At which pressure does the lattice parameter c of LiScFe2O4 (P4/mmm) reach 5.581 Å, within 0.010 Å? I answer this with PBE calculations in VASP. The available settings are 0, 2, 4, 6 and 8 GPa. I cannot run the calculation at any other value.

The first run, at 4 GPa, gives 5.675 Å.

At this point the result was too high. It is known that pressure usually shortens the lattice parameters, so the next run used 6 GPa and gave 5.625 Å.

Drawing a straight line through the last two points, I expect the target at about 7.8 GPa. The run at 8 GPa, the nearest setting, gives 5.579 Å.

The value is within the tolerance, which completes the search in three runs.